Ionisation energy of ZnHgBr4 (single layer) as a function of biaxial strain in its plane

Target: an ionisation energy of 6.909 eV for ZnHgBr4 (single layer), within 0.010 eV. Variable: biaxial strain in its plane. Method: PBEsol in ABINIT. Only the following settings are available: 0, +1.2, +2.4 and +3.6 %.

First run: 0 %, giving 6.732 eV. The first run used a setting at one end of the range. Its result was too low. Only settings on one side remain. The next run uses +2.4 % and gives 6.872 eV.

The value moved toward the target but did not reach it. A run further on, at +3.6 %, gives 6.931 eV. No setting meets the tolerance. +2.4 % and +3.6 % are neighbouring settings. The target 6.909 eV lies between their results, but neither result is close enough. The closer one is +3.6 %, with 6.931 eV. A straight line between the two results reaches the target at about +3.2 %.